The task is to find, among 9 crystals that contain lithium, one with a formation energy of −2.29 eV/atom, within 0.10 eV/atom. Candidates are calculated one by one with LDA in VASP.

Earlier calculations give the mean nearest-neighbour distance for each candidate. The values are listed below.

```
candidate       structure  mean nearest-neighbour distance (Å)
LiLaTi2O6            Pmm2                                1.959
LiLaSb2O7           I-4m2                                2.022
LiGa2Ir           Heusler                                2.585
LiHgN        half-Heusler                                2.326
BaLi5              P6/mmm                                3.090
LiNbO3                R3c                                1.908
LiZnN               P-43m                                2.102
Li4SiGe3O10            P1                                1.731
LiIn3          Cu3Au type                                3.123
```

Among crystals that contain lithium, those with a larger mean nearest-neighbour distance mostly have a higher formation energy. We use this trend to choose the next candidate.

The search begins with LiZnN. The result is −0.45 eV/atom. Since the result is too high, the next choice is Li4SiGe3O10, with a smaller mean nearest-neighbour distance of 1.731 Å. The calculation gives −2.36 eV/atom. The result matches the target within the tolerance. The search ends with this crystal after two runs.